**Setting the strain normal to the plane of MgAl2SiO6 (P-3m1) by adjustment of the biaxial strain in the (0001) plane**

We seek the biaxial strain in the (0001) plane at which MgAl2SiO6 (P-3m1) attains a strain normal to the plane of 1.1 %, within 0.2 %, using PBEsol+D3(BJ) calculations in SIESTA. Calculations are, however, available only at -3, -1.5, +1.5 and +3 %, so the answer must be drawn from these settings alone.

The calculation at +1.5 % returns -1.3 %. Because a crystal that is stretched in a plane usually gets thinner across it, a value that is too low indicates which side of the range to explore. The next run, at -1.5 %, yields 1.2 %. As this is within the tolerance of the target, the search is complete, having required two runs in all.